### Finding the biaxial strain in the (001) plane at which AlGa3O6 (Cm) reaches a target band gap

For AlGa3O6 (Cm), which biaxial strain in the (001) plane brings the band gap to 2.70 eV? We accept a result within 0.01 eV. Calculations are done with optB88-vdW, using CP2K 2026.2. These calculations start from structures relaxed with PBEsol. The setting is limited to a fixed set. It can take -0.75, 0, +0.75 and +1.5 %, and nothing in between.

Starting at +0.75 % gives 2.63 eV. The value is too low. We do not yet know the direction, so we try +1.5 %. This gives 2.54 eV. Draw a straight line through the last two points. It hits the target near +0.17 %. The next run is at 0 % and gives 2.70 eV. This is within the tolerance. The search ends after three runs.

The table sums up the runs. The rows follow the order of calculation.

```
strain (%)	band gap (eV)
0.75	2.63
1.5	2.54
0	2.70
```